The band gap of NbBiC2 (P6_3mc) is to be brought to 0.28 eV, within 0.01 eV. The required pressure is found by runs with LDA, done in VASP. Runs are possible only at 0, 0.5, 1 and 2 GPa.

The first run is made at 0 GPa. It gives 0.33 eV. Too high a value was returned by the first run. That run had been made at an extreme setting. For this reason the remaining candidates all lie on one side, and 1 GPa is taken next. The result is 0.24 eV. From a linear estimate, the target is expected near 0.56 GPa. So 0.5 GPa is used, as the closest setting. The result is 0.28 eV. This is within the tolerance, and the search ends.